### Selecting from point defects in crystals that contain tellurium by change in volume per atom

The aim is to find, among 12 point defects in crystals that contain tellurium, one with a change in volume per atom of -4.831 % (tolerance 0.200 %). Candidates are calculated one by one using PBE+D3(BJ) in CP2K. The table below lists the distance to the site's neighbours of each candidate, taken from earlier calculations.

| candidate | crystal structure | defect | mean distance to neighbours (Å) |
|---|---|---|---|
| In2TeSe | R3m | I-doped, cell of 28 atoms | 3.0554 |
| ZnTe | zinc blende | 3.7% Al | 2.6608 |
| Zn2HgTe2Se | I-4m2 | Li-doped, cell of 30 atoms | 2.6386 |
| ZnCd2HgTe4 | I-4 | Bi-doped, cell of 32 atoms | 3.0589 |
| InSb3Te3Se3 | R3m | 16.7% Sn | 2.9481 |
| Sb2Te2Se | R-3m | 14.3% I | 3.2395 |
| MgZn2Cd2Te5 | Imm2 | 20% As | 2.5582 |
| BiSbTe3 | Cm | 8.33% As | 2.7861 |
| CdTe | P3_121 | Sb-doped, cell of 24 atoms | 2.7878 |
| Hg2TeS | P3m1 | Cd-doped, cell of 36 atoms | 2.7256 |
| Te | P3_121 | As-doped, cell of 27 atoms | 2.7550 |
| Sb4Te5Se | R-3m | Pb-doped, cell of 30 atoms | 3.1067 |

The choice was guided by earlier results for point defects in crystals that contain tellurium: where the distance to the site's neighbours is larger, the change in volume per atom is mostly larger as well. Starting with Cd-doped Hg2TeS, the calculated change in volume per atom is -0.129 %. The value is above the target, so MgZn2Cd2Te5 with 20% As is chosen for its smaller distance to the site's neighbours of 2.5582 Å. Its result is -4.735 %. This crystal meets the target within the tolerance, and the search finished after two runs.